A search over crystals that contain boron for a set net spin moment per atom

We have 9 crystals that contain boron. We look for one with a net spin moment per atom of 0.232 μB, within 0.030 μB. Each candidate is calculated separately with LDA, using VASP. Earlier calculations give the density of states near the Fermi level of each candidate. They are listed below.

```
candidate	DOS within 0.2 eV of the Fermi level (states/eV per atom)
MnFe2NiB4 (Pm)	0.581
FePtB2 (Amm2)	0.526
FeNiB2 (Amm2)	0.499
Fe3CoB2 (Fmm2)	0.848
LaCo3B (Pm-3m)	0.731
MnNi3B2C2 (P-6m2)	0.607
FePdB2 (Amm2)	0.558
Fe2B (I4/mcm)	1.057
MnFe2CoB2 (Fmm2)	0.985
```

Earlier results for crystals that contain boron show that those with a higher density of states near the Fermi level mostly have a larger net spin moment per atom. We use this to choose the next candidate.

First we calculate MnFe2NiB4. This gives 0.353 μB. The value is above the target. The next candidate should have a lower density of states near the Fermi level. We take FePtB2, whose density of states near the Fermi level is 0.526 states/eV per atom. The result is 0.000 μB. By a linear estimate, the target needs a density of states near the Fermi level of about 0.562 states/eV per atom. The nearest crystal left is FePdB2, with 0.558 states/eV per atom. Its value is 0.220 μB. This crystal is the one we were looking for.